Determination of the biaxial strain in the (0001) plane at which CdCl2 (R-3m) attains a specified density

The biaxial strain in the (0001) plane at which the density of CdCl2 (R-3m) reaches 4.037 g/cm³, within 0.008 g/cm³, is sought. It is determined by calculations with r2SCAN+D3(BJ)-ATM in the unnamed code. No settings other than -1, 0, +1 and +2 % are available for runs.

The first run, at +2 %, gives 3.978 g/cm³. So far the value is too low. It is known that stretching a crystal usually lowers its density, and the search is therefore moved to +1 %, where 4.014 g/cm³ results.

The last two runs, joined by a straight line, put the target at roughly +0.4 %. The run is made at 0 %, the nearest available setting, and gives 4.053 g/cm³. The search ends without a suitable setting. The neighbouring settings 0 % and +1 % give results on either side of the target, 4.037 g/cm³, and both lie outside the tolerance. The nearest result, 4.053 g/cm³, belongs to 0 %. Linear interpolation places the target at about +0.4 %.